Which of 9 crystals of space group P6_3/mmc has a maximum zone-centre phonon frequency without LO shift of 1332 cm⁻¹, within 40 cm⁻¹? The maximum zone-centre phonon frequency without LO shift is calculated with rVV10 in the unnamed plane-wave code, one candidate at a time. The bulk modulus of each candidate, known from earlier calculations, is listed below.

| candidate | bulk modulus (GPa) |
|---|---|
| WO2 | 112 |
| BN | 135 |
| VTe2 | 35 |
| WSe2 | 51 |
| WTe2 | 41 |
| MoS2 | 58 |
| MoSe2 | 50 |
| WS2 | 60 |
| B3PN2 | 97 |

Among crystals of space group P6_3/mmc, those with a higher bulk modulus have mostly had a higher maximum zone-centre phonon frequency without LO shift in earlier results, and the search uses this.

For WO2, the first candidate, the maximum zone-centre phonon frequency without LO shift is 695 cm⁻¹. The result lies below the target, so BN is tried next, as its bulk modulus is higher (135 GPa). It gives 1330 cm⁻¹. This is within the tolerance, and the search stops at this crystal after two runs.